Determination of the biaxial strain in the (001) plane at which Sc2HfGeO7 (Cm) attains a specified volume per atom

For Sc2HfGeO7 (Cm), the biaxial strain in the (001) plane is to be found at which the volume per atom equals 13.62 Å³ within 0.02 Å³. Runs are made with revTPSS in VASP 6.6.1. Runs are limited to the following settings: -1, 0, +1 and +2 %.

The search is begun at 0 %, where 13.76 Å³ is found.

A value that is too high has been obtained up to this point. Given that stretching a crystal usually gives it more volume, the next run is made at -1 %. The result is 13.62 Å³.

The run at -1 % gives 13.62 Å³, which satisfies the target. In all, two runs were required.